For BaS3 (P-42_1m), the biaxial strain in the (110) plane that brings the minimum direct gap to 1.21 eV within 0.01 eV was sought through calculations with WC in GPAW 26.7.0. Relaxation of the crystal structures had been carried out with PBEsol before these calculations. Results can be obtained at -3, -2, -1 and 0 %, and at no other settings.

The first run, at 0 %, gave 1.30 eV. Since the first run, at the outermost setting, gave too high a value, only one direction was left open. Accordingly, −2 % was examined next, and 1.21 eV was obtained. As this falls within the tolerance, no further settings were examined.